The density of VO2 (P4_2/mnm) and the pressure that delivers it

At what pressure does the density of VO2 (P4_2/mnm) reach 4.765 g/cm³, to within 0.009 g/cm³? Calculations with HSE06 in the unnamed plane-wave code answer the question. The calculations can only be run at a fixed set of settings, however: 0, 2.5, 5 and 10 GPa.

A first calculation at 10 GPa comes out at 4.896 g/cm³. So far the value is too high. Since pressure raises the density, the next setting to try is 5 GPa, which gives 4.812 g/cm³. Drawing a straight line through the two most recent results puts the target near 2.2 GPa. We run at 2.5 GPa, the closest setting on offer, and get 4.768 g/cm³. That is within the tolerance, so the search stops here.